Using PBE in GPAW, we search for the pressure at which the density of AlRu (CsCl type) lies within 0.020 g/cm³ of 8.056 g/cm³. The setting cannot be varied freely here, because results can be obtained at 0, 3, 6 and 12 GPa and at no other values.

At 0 GPa, the starting point, the result is 7.821 g/cm³. So far the value is too low. Since pressure raises the density, the next setting should lie on the side that corrects this, and we therefore try 6 GPa, which gives 8.043 g/cm³. This is within the tolerance of the target, so the search ends here.